## Which biaxial strain in the (0001) plane puts the minimum direct gap of AlGa4P5 (R3m) where we want it

At what biaxial strain in the (0001) plane does AlGa4P5 (R3m) reach a minimum direct gap of 1.362 eV, to within 0.030 eV? Calculations with PBEsol in VASP can settle this. The choice is limited to 0, +0.8, +1.6 and +2.4 %, so any answer has to be one of those.

At 0 % the result is 1.739 eV. Too high on the first try, and that try was already at one end of the range. So the remaining candidates all lie on one side, and the next run uses +0.8 %, giving 1.551 eV. A straight line through the last two runs reaches the target at about +1.60 %. The nearest available setting is +1.6 %, which gives 1.354 eV. That meets the target within the tolerance, and the search ends here.